Using optB88-vdW in SIESTA, I looked for the pressure that brings the change in volume per atom of Ag3Au7Sn2Bi3 (P3m1) to -2.44 %, to within 0.30 %. I should say that runs are possible at 1.5, 3, 4.5 and 6 GPa and at nothing in between.

I started at 6 GPa, which gave -6.19 %. Next comes 4.5 GPa, with a result of -4.89 %. The reason for this choice is that the first run, at an end of the available settings, gave a value that was too low, which leaves only one side open.

A straight line through the last two runs reaches the target at about 1.7 GPa. The nearest setting available is 1.5 GPa, which gave -1.84 %. Between 1.5 GPa and 4.5 GPa the result passes the target, so 3 GPa was next. It came out at -3.42 %. The two neighbouring settings 1.5 GPa and 3 GPa give results on either side of -2.44 %, and neither is within the tolerance. The better of them is 1.5 GPa, with -1.84 %. A straight line between the two results meets the target at about 2.1 GPa, which falls between the available settings.